### Band gap of CuScO2 (P6_3/mmc) as a function of biaxial strain in the (0001) plane

The target is a band gap of 2.23 eV ± 0.01 eV for CuScO2 (P6_3/mmc). The required biaxial strain in the (0001) plane is found from PBE runs in FLEUR MaX-R8.1. Structures were relaxed beforehand with PBEsol. The accessible settings are restricted to -3, -2, -1 and 0 %.

The run at 0 % returns 2.35 eV. The first run, at an extreme setting, gave a value too high, so only settings on one side remain. −1 % is next and gives 2.32 eV. The direction is right, the step too small. At −2 %, further on, the result is 2.28 eV. The linear estimate is about −3.2 %. Its nearest available setting, −3 %, returns 2.22 eV. This is within tolerance, and the search ends.

Runs are summarized below in the sequence in which they were carried out.

```
strain (%)	band gap (eV)
0	2.35
-1	2.32
-2	2.28
-3	2.22
```